The goal is a density of 4.7 g/cm³, with a tolerance of 0.1 g/cm³. We go through 11 crystals of space group R3m one at a time and calculate the density with PBE in VASP. We already know the mean atomic mass of each candidate. The values follow.

\begin{tabular}{lr}
\hline
candidate & mean atomic mass (u) \\
\hline
Ga3Sb4As7 & 87.2 \\
Zn5Se2S3 & 58.1 \\
In5BiSb4 & 127.0 \\
Ca2MgZn2O5 & 31.5 \\
Ti4SeS7 & 41.2 \\
PbSb2P2I2 & 109.5 \\
VCu3SeS3 & 52.1 \\
Mg2Cd3S5 & 54.6 \\
Al4SbAs2P & 51.3 \\
Mg2Zn3Se5 & 64.0 \\
Ga2PN & 46.1 \\
\hline
\end{tabular}

For crystals of space group R3m, earlier results indicate that the mean atomic mass and the density mostly rise together. The search therefore picks candidates by their mean atomic mass.

First, we calculate Zn5Se2S3 and obtain 4.5 g/cm³. Since the value is too low, the next choice is Mg2Zn3Se5, with a higher mean atomic mass of 64.0 u. The calculation returns 4.3 g/cm³. With Mg2Zn3Se5, the result moves the wrong way despite the rule of thumb. Other factors besides the mean atomic mass matter, and the search goes on. To bring the result up toward the target, we choose a higher mean atomic mass: Ga3Sb4As7 with 87.2 u, giving 4.8 g/cm³. This crystal matches the target of 4.7 g/cm³, so no further candidate is needed.